The task is to find the biaxial strain in the (0001) plane at which the density of states near the Fermi level of WP (WC type) reaches 0.346 states/eV per atom, to within 0.003 states/eV per atom. Calculations with PBEsol in VASP are used to answer it. Calculations can only be run at the following settings: -3, -1.5, 0, +1.5 and +3 %.

We began at 0 %, which gives 0.379 states/eV per atom. The value is above the target. With only one point the direction is unknown, so we tried -3 %, which gives 0.341 states/eV per atom. With the target bracketed by -3 % and 0 %, the next run was made at -1.5 %: 0.354 states/eV per atom. The bracketing settings -3 % and -1.5 % are neighbours, and neither brings the result within tolerance of the target, which is 0.346 states/eV per atom. Of the two, -3 % is closer, at 0.341 states/eV per atom. A linear fit between them meets the target at approximately -2.4 %.